I wanted to find the pressure at which AlB5PN5 (P3m1) has a lattice parameter a of 2.636 Å (tolerance 0.004 Å), so I ran VASP with PBE+D3(BJ) at several settings. Runs are possible only at 0, 2, 4, 6 and 8 GPa.

I began with 0 GPa, which gave 2.681 Å. The value so far was too high. Since pressure usually shortens the lattice parameters, I knew which side to go to, and the next run at 4 GPa gave 2.642 Å. The last step went the right way but not far enough, so I went on to 8 GPa. It gave 2.619 Å. Since the runs at 4 GPa and 8 GPa bracket the target, I went to 6 GPa in between and got 2.624 Å. I ended without a setting that works. 4 GPa and 6 GPa are adjacent settings whose results bracket 2.636 Å, yet both miss the tolerance. 4 GPa comes closest at 2.642 Å, and interpolating linearly puts the target near 4.7 GPa.